A search was made for the strain along [001] under uniaxial stress that brought the mean nearest-neighbour distance of Sc3Al2InN6 (C2) to 2.127 Å, within 0.002 Å, using calculations with PET-OMat-S in UPET. Runs were possible only at the following settings: -3, -2, -1 and 0 %.

The search began at -3 %, where the result was 2.115 Å. The current value was too low, and because stretching a crystal usually moves its atoms apart, the search turned to the side this implied. At -2 % the result was 2.124 Å. The change was in the right direction but insufficient, so the setting was moved on to 0 %, which gave 2.137 Å. As the target was between the results obtained at -2 % and 0 %, the setting -1 % was tried next, giving 2.132 Å. No available setting met the tolerance. The target, 2.127 Å, fell between the results at -2 % and -1 %, and of these -2 % came nearest, giving 2.124 Å. Linear interpolation between them suggested a setting of about -1.6 %.